### The biaxial strain in the (100) plane at which Al3InP4 (Amm2) reaches a target in-plane stress

At which biaxial strain in the (100) plane does the in-plane stress of Al3InP4 (Amm2) come to 3.3 GPa, within 0.3 GPa? Calculations with OFR2, run in VASP, are used to find out. Results can only be obtained for -2, -1, +1 and +2 %.

The search begins at -2 %, which gives -3.3 GPa. At this stage the result is too low. It is known that more stretching needs more tensile stress, so the search moved to +1 %, which gave 1.6 GPa. The last two runs, joined by a straight line, reach the target at approximately +2.0 %. The next run is therefore at +2 %, which gives 3.2 GPa. As this is within the tolerance around the target, the search ends.